**Share of Ba replaced by Sr as a control on the lattice parameter a of BaSnO3 (cubic perovskite)**

Goal: a lattice parameter a of 4.10 Å for BaSnO3 (cubic perovskite), within 0.01 Å, by choice of share of Ba replaced by Sr. The runs are done with PBE in Quantum ESPRESSO. Only the settings 0, 33.3, 66.7 and 100 % are available for runs.

A first run at 0 % returns 4.17 Å. The first result, taken at an end of the range, was too high. This leaves only one direction open. Running with 66.7 % gives 4.13 Å. The step helped but was too small. At 100 % the result is 4.10 Å. The deviation from the target of 4.10 Å is within the tolerance, so no further runs are needed.